Setting the volume per atom of MnAlCo2 (Heusler) by varying the biaxial strain in the (001) plane

At what biaxial strain in the (001) plane does the volume per atom of MnAlCo2 (Heusler) reach 11.563 Å³, to within 0.020 Å³? We answer this with PET-OMat-S calculations in UPET 0.3.1. Since calculations could be done at -1.5, -0.75, 0, +0.75 and +1.5 % only, the question must be answered among these values.

At 0 %, the starting point, the result is 11.478 Å³.

Because stretching a crystal usually gives it more volume and the current value is too low, the search moves to +1.5 %. The result there is 11.643 Å³.

A linear estimate based on the last two results gives about +0.77 %. The closest setting available is +0.75 %, and there the result is 11.558 Å³.

This lies within the tolerance, so 11.563 Å³ counts as reached after three runs in total.

The complete sequence of runs is set out in the following table.

```json
[
  {"strain (%)": 0, "volume per atom (Å³)": 11.478},
  {"strain (%)": 1.5, "volume per atom (Å³)": 11.643},
  {"strain (%)": 0.75, "volume per atom (Å³)": 11.558}
]
```